I ran PET-OMat-S in UPET 0.3.1 to find the pressure at which Y2CuO4 (I4/mmm) reaches a lattice parameter c of 11.67 Å. The tolerance was 0.02 Å. I can only run it at 0, 2, 4, 6 and 8 GPa.

At 0 GPa, the first result is 11.72 Å. Right now the value is too high. Since pressure usually shortens the lattice parameters, I moved to 4 GPa. The value there is 11.57 Å. Drawing a straight line through the last two points puts the target near 1.3 GPa. The nearest setting I can use is 2 GPa. It gives 11.64 Å. I ran out of settings to try. The target of 11.67 Å is bracketed by 0 GPa and 2 GPa, which sit next to each other. Neither result is close enough. The best available is 2 GPa, at 11.64 Å. Drawing a straight line between the two results, the target would fall at about 1.3 GPa.

This table gives each run in the order I made it.

<table>
<tr><th>pressure (GPa)</th><th>c (Å)</th></tr>
<tr><td>0</td><td>11.72</td></tr>
<tr><td>4</td><td>11.57</td></tr>
<tr><td>2</td><td>11.64</td></tr>
</table>